Using PBEsol in VASP, we search for the pressure at which the density of CdSe (zinc blende) equals 5.93 g/cm³, give or take 0.02 g/cm³. Calculations are available only at 0, 1, 2, 3 and 4 GPa, so the answer has to be one of these settings.

We begin at 4 GPa and obtain 6.01 g/cm³.

The value so far is too high. Since pressure raises the density, the next setting to try is 3 GPa, which gives 5.92 g/cm³.

The run at 3 GPa gives 5.92 g/cm³ and so meets the target. In total we needed two runs.